### Selection from crystals that contain bromine for a given density

Which of 12 crystals that contain bromine has a density of 4.605 g/cm³, within 0.100 g/cm³? Density is calculated one candidate at a time with PBE in VASP.

Mean atomic mass is known for all candidates and listed here:

\begin{tabular}{lr}
\hline
candidate & mean atomic mass (u) \\
\hline
Zn2Br3 (P4/mbm) & 74 \\
Bi3Br2 (R-3c) & 157 \\
NbBr3 (P4/mmm) & 83 \\
Ti2Br3 (P-3m1) & 67 \\
BePtBr6 (Fm-3m) & 85 \\
Hf4Br (P4/mmm) & 159 \\
ZrBr2Cl (P6/mmm) & 72 \\
ZrSeBr (P-6m2) & 83 \\
Sb2Br3 (R-3m) & 97 \\
B3Bi2Br (P4/mmm) & 88 \\
ZrTeBr (P-6m2) & 100 \\
Zr2Br (antifluorite) & 87 \\
\hline
\end{tabular}

Earlier results for crystals that contain bromine show that those with a higher mean atomic mass mostly have a higher density. This guides the choice.

1. The first candidate, ZrTeBr, gives 6.234 g/cm³.
2. This is too high, so a crystal with a lower mean atomic mass is taken next: Zn2Br3, whose mean atomic mass is 74 u. It gives 3.973 g/cm³.
3. The value lies below the target, and a candidate with a higher mean atomic mass is taken: BePtBr6 (85 u), which gives 4.536 g/cm³.

It is within tolerance, so this is the crystal sought.